# Selecting among crystals that contain tungsten by minimum direct gap

The question is which of 13 crystals that contain tungsten has a minimum direct gap of 1.066 eV, within 0.030 eV. The minimum direct gap is calculated with PBE in SIESTA, for one candidate at a time. The geometry of each crystal was relaxed beforehand, using PBE+D3(BJ).

The table lists each candidate with its mean atomic mass, which is already known.

```
candidate          mean atomic mass (u)
WSeS (P3m1)                        98.3
WMoSe2S2 (P-6m2)                   83.6
W2TeSe3 (Imm2)                    122.0
WSeS (P-6m2)                       98.3
W4Se3S5 (Cm)                       94.4
WMo3Se8 (Imm2)                     92.0
WS2 (R3m)                          82.7
WMo3S8 (P-6m2)                     60.7
WMoTe2Se2 (P-6m2)                 115.5
W2Se3S (P-3m1)                    106.1
WSeS (P-3m1)                       98.3
W3MoSe8 (Pmm2)                    106.6
WMoSe2S2 (Cm)                      83.6
```

Among crystals that contain tungsten, the mean atomic mass and the minimum direct gap mostly move in opposite directions. So a higher mean atomic mass points to a smaller minimum direct gap. This guides the next choice.

The search begins with W2TeSe3, which gives 0.992 eV. The value is too low. So the search moves to a lower mean atomic mass. The next candidate is WMoTe2Se2 (115.5 u), which gives 0.798 eV. This is further from the target than before, although the rule of thumb said otherwise. The case of WMoTe2Se2 shows that the mean atomic mass is not all that counts. The search goes on. Next is W2Se3S, whose mean atomic mass of 106.1 u is lower. Its result is 1.068 eV. So this crystal meets the target of 1.066 eV. The search stops.